**The biaxial strain in the (001) plane that gives CuAg2Sn (Pmm2) a chosen density**

The search varies the biaxial strain in the (001) plane until the density of CuAg2Sn (Pmm2) matches 9.290 g/cm³ within 0.010 g/cm³, using PBE in VASP. Only the settings -2, -1, 0, +1 and +2 % are available for this search.

The initial setting is 0 %, and the result is 9.222 g/cm³.

The value so far is too low. Since stretching a crystal usually lowers its density, the search moves to -2 %, which gives 9.351 g/cm³.

A straight line through the two latest results meets the target near -1.1 %. The closest available setting is -1 %, which gives 9.297 g/cm³.

With this result inside the tolerance, the search concludes after three runs.